The question here is what biaxial strain in the (001) plane brings the band gap of Si3Ge (Cm) to 1.089 eV, within 0.020 eV. Runs with HSE06@PBE in GPAW are used to find it. The geometries were not relaxed with the method used for the values here, but with PBEsol. Calculations exist at -3, -2, -1 and 0 %. Settings in between were not run.

The first setting tried is −3 %, and the result is 0.719 eV. The first run used a setting at one end of the available range, and its value came out too low. Only settings on one side of it remain, so the next run uses −1 %. It gives 0.989 eV. The last two runs define a straight line that meets the target at about −0.3 %. The nearest setting available is 0 %, where the calculation gives 1.077 eV. That lies close enough to the target of 1.089 eV, so no further runs are needed.